A search of crystals that contain gold for a specified elastic constant C13

Which of 14 crystals that contain gold has an elastic constant C13 of 49.89 GPa, within 3.00 GPa? We calculated the elastic constant C13 with PET-OMat-S in UPET, one candidate at a time.

Earlier calculations provide the formation energy for all candidates, as summarised below.

| candidate | formation energy (eV/atom) |
|---|---|
| CrAuSe2 (P-3m1) | -0.1554 |
| AuSn (NiAs type) | -0.2095 |
| Zn2AlAuTe4 (I-42m) | -0.3893 |
| In2Au2SnSb (R3m) | -0.1601 |
| Cs2TlAuI6 (P4/mmm) | -0.8873 |
| AgAuPdSn (P3m1) | 0.0263 |
| RbCd6Au4 (P-6m2) | -0.2107 |
| InCu2Au (P4/mmm) | -0.0505 |
| Mn2AlAu (P4/mmm) | -0.0984 |
| Rb2InAuI6 (P4/mmm) | -0.8795 |
| InAuPd2 (P4_2/mmc) | -0.3806 |
| MgAu2C2 (P-3m1) | 1.1712 |
| InAuTe2 (P3m1) | -0.2221 |
| Ag2Au3Bi (R32) | 0.0181 |

Earlier results for crystals that contain gold show that those with a higher formation energy mostly have a higher elastic constant C13. This trend was used to guide the choice among the candidates.

The search started with In2Au2SnSb, whose elastic constant C13 comes out as 53.45 GPa. As the result exceeds the target, we turned to a crystal with a lower formation energy, namely AuSn (-0.2095 eV/atom), which yields 50.04 GPa. With the tolerance met, this crystal is identified as the one sought.